Runs with PBEsol in VASP are used to find the share of Se replaced by S at which Zn2TeSe (P3m1) reaches a volume per atom of 23.5 Å³. A deviation of up to 0.1 Å³ is accepted. We can run at 0, 33.3, 66.7 and 100 %. No other settings are possible.

We start at 33.3 %. The result is 24.6 Å³.

The value is above the target. The direction is not yet known, so a second run follows at 0 %. It gives 25.2 Å³.

Drawing a straight line through the last two results gives about 94 %. The nearest setting we can use is 100 %. There the value is 23.5 Å³.

This falls within the tolerance of the target value, 23.5 Å³. The search ends after three runs.